Log: screening crystals of space group R3m that contain antimony by Fermi velocity

Goal: among 10 crystals of space group R3m that contain antimony, one with a Fermi velocity of 4.519 ×10⁵ m/s, within 0.100 ×10⁵ m/s. I run r2SCAN in VASP on the candidates one after the other. The structures are not relaxed at this level. I took them from a PBE relaxation done beforehand.

The table below gives the mean atomic mass of each candidate, which I already had.

<table>
<tr><th>candidate</th><th>mean atomic mass (u)</th></tr>
<tr><td>B2SbN</td><td>39.35</td></tr>
<tr><td>Ga2SbN</td><td>68.80</td></tr>
<tr><td>InAuSb2</td><td>138.83</td></tr>
<tr><td>ZnSiSbP</td><td>61.55</td></tr>
<tr><td>Hg2SbCl</td><td>139.60</td></tr>
<tr><td>SnPbBiSb</td><td>164.16</td></tr>
<tr><td>AuSbTe2</td><td>143.48</td></tr>
<tr><td>InBSb2</td><td>92.29</td></tr>
<tr><td>HgSiSb2</td><td>118.05</td></tr>
<tr><td>AlBSbAs</td><td>58.62</td></tr>
</table>

Previous results for crystals of space group R3m that contain antimony link a higher mean atomic mass with a higher Fermi velocity in most cases, and I choose the next candidate with that in mind.

First run: SnPbBiSb, with a Fermi velocity of 6.773 ×10⁵ m/s.

To bring the value down I chose InBSb2, whose mean atomic mass of 92.29 u is lower. Its result is 4.408 ×10⁵ m/s.

Too low. I moved to HgSiSb2, whose mean atomic mass is higher (118.05 u), and got 4.485 ×10⁵ m/s.

HgSiSb2 comes out at 4.485 ×10⁵ m/s, which meets the target of 4.519 ×10⁵ m/s.